## Tuning the strain normal to the plane of Al2Cu (I4/mcm) by biaxial strain in the (100) plane

I sought the biaxial strain in the (100) plane at which the strain normal to the plane of Al2Cu (I4/mcm) comes to -0.728 % with a tolerance of 0.200 %, running HSE06 calculations in the unnamed plane-wave code at several settings. The available data are limited to the settings -2.4, -1.2, +1.2 and +2.4 %.

At -1.2 %, the starting point, the result is 0.562 %. The search has so far produced a value that is too high. As a crystal that is stretched in a plane usually gets thinner across it, the setting to try next is +2.4 %. Its result is -2.600 %. Drawing a straight line through the two most recent points, I expect the target at about +0.3 %. The nearest setting I can use is +1.2 %, giving -0.802 %. With -0.802 % at +1.2 %, the target is reached, after three runs in all.